Tuning the lattice parameter c of ZnGeN2 (R3m) through the pressure

I looked for the pressure at which ZnGeN2 (R3m) has a lattice parameter c of 15.950 Å, within 0.020 Å. The runs used PET-OMat-S in UPET. Keep in mind that the settings are limited to 0, 2.5, 5, 7.5 and 10 GPa.

The first run, at 5 GPa, gave 15.813 Å. The value is too low. From physics, pressure usually shortens the lattice parameters. So the next run uses 2.5 GPa. The result is 15.898 Å. A straight line through the two latest results hits the target near 1.0 GPa. The nearest setting is 0 GPa, and there the result was 15.990 Å. Neither 0 GPa nor 2.5 GPa is within the tolerance, though 15.950 Å lies between their results. They are neighbours, so nothing is left to try. The nearer one is 0 GPa, at 15.990 Å. A linear estimate gives about 1.1 GPa.

Here are all the runs, in the order I made them.

| pressure (GPa) | c (Å) |
|---|---|
| 5 | 15.813 |
| 2.5 | 15.898 |
| 0 | 15.990 |